Using PBE+D3(BJ) in SIESTA, we calculate the minimum optical phonon frequency of 8 crystals of space group P3m1 that contain arsenic one at a time until one lies within 2.00 cm⁻¹ of 30.05 cm⁻¹.

Previous calculations provide the volume per atom of each candidate. The table lists them.

```
candidate   volume per atom (Å³)
Al2SbAs                     26.2
Ga2SbAs                     26.4
GaAlAs2                     23.2
Mg2AsCl                     22.8
Ga2InSbAs2                  27.4
Ga2AsP                      21.9
In2SbAs                     32.2
MgCd2AsP                    21.0
```

For crystals of space group P3m1 that contain arsenic, earlier results link a larger volume per atom to a lower minimum optical phonon frequency in most cases. The choice of candidates follows this rule.

The search begins with GaAlAs2, which gives 60.70 cm⁻¹.

This is too high, so the next candidate has a larger volume per atom: Ga2InSbAs2, with 27.4 Å³. It gives 31.21 cm⁻¹.

This crystal meets the target of 30.05 cm⁻¹, and the search stops here.